# Locating a target volume per atom among crystals that contain cadmium

The search is for a crystal among 15 crystals that contain cadmium whose volume per atom is 28.4 Å³, within 0.6 Å³. Candidates are calculated one at a time with PBE in VASP. The mean atomic mass of each candidate is already known and is listed below.

```json
[
  {"candidate": "MgCd2SeS2 (P3m1)", "mean atomic mass (u)": 65},
  {"candidate": "Zn2Cd3SnO6 (P3m1)", "mean atomic mass (u)": 57},
  {"candidate": "Cd2NiAuPb2 (F222)", "mean atomic mass (u)": 149},
  {"candidate": "CdCuSb (half-Heusler)", "mean atomic mass (u)": 99},
  {"candidate": "SmCdCoCu4 (R-3m)", "mean atomic mass (u)": 82},
  {"candidate": "Cd3CoAgPt3 (P4mm)", "mean atomic mass (u)": 136},
  {"candidate": "MgZnCd2O4 (P3m1)", "mean atomic mass (u)": 47},
  {"candidate": "Cd4SeS3 (Cm)", "mean atomic mass (u)": 78},
  {"candidate": "Zn6CdTe5Se2 (R3m)", "mean atomic mass (u)": 93},
  {"candidate": "Ti2ZnCdSe2C2 (Pmm2)", "mean atomic mass (u)": 57},
  {"candidate": "ScInCdO4 (Imma)", "mean atomic mass (u)": 48},
  {"candidate": "MgZn2Cd3Hg2Te8 (C2)", "mean atomic mass (u)": 120},
  {"candidate": "Mg3Cd3Cu2O8 (Pmm2)", "mean atomic mass (u)": 42},
  {"candidate": "ZnCd5S6 (Cm)", "mean atomic mass (u)": 68},
  {"candidate": "Y3CdFeAu4 (R-3)", "mean atomic mass (u)": 136}
]
```

Earlier results for crystals that contain cadmium show that those with a higher mean atomic mass mostly have a larger volume per atom. This relation guides the choice among the candidates. The calculation for the first candidate, Cd4SeS3, yields 27.0 Å³. The value falls short of the target, so the search moves to a higher mean atomic mass, taking Zn6CdTe5Se2 (93 u). Its result is 28.7 Å³. The result agrees with 28.4 Å³ within the tolerance, which identifies this crystal as the one sought.